Aim: a crystal among 12 crystals that contain sulfur with a density of 5.5 g/cm³, within 0.2 g/cm³. Method: PBE in VASP, one candidate at a time.

I use the known mean atomic mass of each candidate, given in this table:

| candidate | mean atomic mass (u) |
|---|---|
| BiS (Cmcm) | 120.52 |
| Mg2SO (P4/mmm) | 24.17 |
| MgCd2SO2 (Pmmm) | 52.20 |
| NaS6 (P6/mmm) | 30.76 |
| Ga2PdS2 (P4/mbm) | 62.00 |
| YGe2S3 (P6mm) | 55.06 |
| Mg2ZnTeS2 (Cmmm) | 50.95 |
| PtS2 (fluorite) | 86.40 |
| Si3S2 (P1) | 29.68 |
| Ta3S4Br (Pm-3m) | 93.87 |
| GaHgS (P-6m2) | 100.79 |
| Ti2GaS3 (P1) | 43.61 |

In earlier results for crystals that contain sulfur, the ones with a higher mean atomic mass have mostly shown a higher density. This guides which candidate I try next.

I begin with PtS2 and obtain a density of 8.1 g/cm³. Since the result exceeds the target, I choose MgCd2SO2, with a lower mean atomic mass of 52.20 u. It yields 5.2 g/cm³. Drawing a straight line through the last two results gives a mean atomic mass of about 55.74 u for the target. Of those left, YGe2S3 is closest, at 55.06 u. The result is 3.6 g/cm³. With YGe2S3, the value moved away from the target. This shows that the mean atomic mass is not the only thing that counts. I continue. Since the result falls short of the target, I choose Ga2PdS2, with a higher mean atomic mass of 62.00 u. It yields 5.5 g/cm³. The result is close enough to 5.5 g/cm³, so this crystal is my answer.